Which pressure yields a mean nearest-neighbour distance of 3.2465 Å (within 0.0020 Å) for LaSb (rock salt)? We answer with TPSS calculations in VASP. Runs are possible at 0, 0.5, 1 and 2 GPa, and at no other setting.

The first run, at 0 GPa, gives 3.2664 Å. The current result is too high. We use the fact that pressure usually brings the atoms closer together and choose 1 GPa as the next setting. This run gives 3.2467 Å. That is close enough to the target 3.2465 Å, and the search ends. It takes two runs in total.